The target was a volume per atom of 15.4 Å³, within 0.5 Å³, and the candidates were 11 crystals of four elements. I calculated them one at a time with PBEsol in VASP.

I already had the mean atomic mass for all candidates:

```json
[
  {"candidate": "GaIn3Sb2As2", "structure": "Pmm2", "mean atomic mass (u)": 100.94},
  {"candidate": "Al8Co3Cu3Pt2", "structure": "Pmm2", "mean atomic mass (u)": 60.84},
  {"candidate": "MnFeCo2Ni4", "structure": "P-4m2", "mean atomic mass (u)": 57.93},
  {"candidate": "Ba2TiNbS6", "structure": "P-3m1", "mean atomic mass (u)": 60.78},
  {"candidate": "ScIn3Bi2N6", "structure": "C2", "mean atomic mass (u)": 74.28},
  {"candidate": "GaPbBO4", "structure": "Pnma", "mean atomic mass (u)": 50.25},
  {"candidate": "AlB2PN2", "structure": "I-4m2", "mean atomic mass (u)": 17.93},
  {"candidate": "ZrTiNb2O8", "structure": "Pmm2", "mean atomic mass (u)": 37.74},
  {"candidate": "Nb4MnC2S4", "structure": "P2/m", "mean atomic mass (u)": 52.62},
  {"candidate": "Mg3Zn4CdO8", "structure": "R-3m", "mean atomic mass (u)": 35.93},
  {"candidate": "BePbSeS", "structure": "Pmm2", "mean atomic mass (u)": 81.81}
]
```

Earlier results for crystals of four elements showed that those with a higher mean atomic mass mostly had a larger volume per atom, so I used that to guide the choice.

The first candidate was MnFeCo2Ni4, and its volume per atom came out as 10.6 Å³. The result fell short, so the next pick was ScIn3Bi2N6, which has a higher mean atomic mass (74.28 u). That gave 13.8 Å³. The last two points, on a straight line, pointed to a mean atomic mass of about 82.45 u. Among the remaining crystals, BePbSeS with 81.81 u was closest. It gave 23.5 Å³. After three runs, I stopped the search with nothing found. The target was 15.4 Å³. The results and the search rule put the wanted mean atomic mass between 74.28 u and 81.81 u, and no candidate left untried had a mean atomic mass there. The nearest we got was ScIn3Bi2N6, with 13.8 Å³.